A density of 9.81 g/cm³, within 0.40 g/cm³, is sought among 12 crystals that contain nickel. The density of each candidate is obtained separately from an RPBE calculation in VASP. The candidates are listed below together with their known mean atomic mass.

```
candidate	structure	mean atomic mass (u)
Ni2PdIrSi4	Pm	66
Al2Ni	P-3m1	38
Ni3Pt3SiGe2	Pm	104
NiW2	I4/mmm	142
Ni4Si3Ge	R3	49
FeNi4Ru3	R-3m	74
TiTaAl4Ni2	Pmm2	57
NiSi2	fluorite	38
Ni2SiGe	Pmn2_1	55
Co2Ni2Pt3Ru	P4mm	115
Ni4PtSi3	R3	64
Ni2PdSi4Ge	Pm	51
```

Earlier results for crystals that contain nickel show that those with a higher mean atomic mass mostly have a higher density, and this guides the choice of candidates.

The crystal Ni2PdSi4Ge comes first, and its density turns out to be 5.51 g/cm³. That is too low, so a crystal with a higher mean atomic mass is chosen next: FeNi4Ru3, whose mean atomic mass is 74 u. It gives 9.85 g/cm³. With this the result falls inside the tolerance, which identifies the crystal that was looked for.